### Screening crystals that contain lutetium for a prescribed maximum zone-centre phonon frequency without LO shift

Among 13 crystals that contain lutetium, one is to be found whose maximum zone-centre phonon frequency without LO shift equals 942.24 cm⁻¹ within a tolerance of 30.00 cm⁻¹. The candidates are calculated one after another, with WC in SIESTA. The volume per atom of each candidate is known from earlier calculations and is listed in the table below.

```json
[
  {"candidate": "LuTaO4", "structure": "Cmmm", "volume per atom (Å³)": 12.720},
  {"candidate": "LuYO3", "structure": "I4/mcm", "volume per atom (Å³)": 13.637},
  {"candidate": "LuH2", "structure": "fluorite", "volume per atom (Å³)": 10.118},
  {"candidate": "LuTeF", "structure": "R-3m", "volume per atom (Å³)": 22.622},
  {"candidate": "K2LiLuCl6", "structure": "R-3m", "volume per atom (Å³)": 26.417},
  {"candidate": "Rb2LiLuCl6", "structure": "R-3m", "volume per atom (Å³)": 27.085},
  {"candidate": "Li2Lu", "structure": "cubic Laves", "volume per atom (Å³)": 21.613},
  {"candidate": "LuMg2", "structure": "P6_3/mmc", "volume per atom (Å³)": 24.545},
  {"candidate": "LuAl2", "structure": "cubic Laves", "volume per atom (Å³)": 18.795},
  {"candidate": "LuSc2N3", "structure": "Immm", "volume per atom (Å³)": 11.850},
  {"candidate": "LaLuO3", "structure": "I4/mcm", "volume per atom (Å³)": 14.400},
  {"candidate": "LuAg", "structure": "CsCl type", "volume per atom (Å³)": 21.367},
  {"candidate": "LuBi", "structure": "rock salt", "volume per atom (Å³)": 28.933}
]
```

Earlier results for crystals that contain lutetium show a tendency for a larger volume per atom to go with a lower maximum zone-centre phonon frequency without LO shift, and this tendency guides the search.

1. The first candidate chosen is LuMg2. Its maximum zone-centre phonon frequency without LO shift is calculated as 232.93 cm⁻¹.
2. The value lies below the target. A candidate with a smaller volume per atom is therefore needed, and LuSc2N3, with 11.850 Å³, is calculated, giving 563.01 cm⁻¹.
3. As the result is too low, LuH2 is taken next, its volume per atom of 10.118 Å³ being smaller. The calculation gives 1237.32 cm⁻¹.

On the basis of the results obtained and the rule used to guide the search, the required crystal is expected to have a volume per atom between 10.118 Å³ and 11.850 Å³. None of the candidates not yet calculated falls within this interval. The closest value found is that of LuH2, 1237.32 cm⁻¹, and the search is therefore ended after three runs.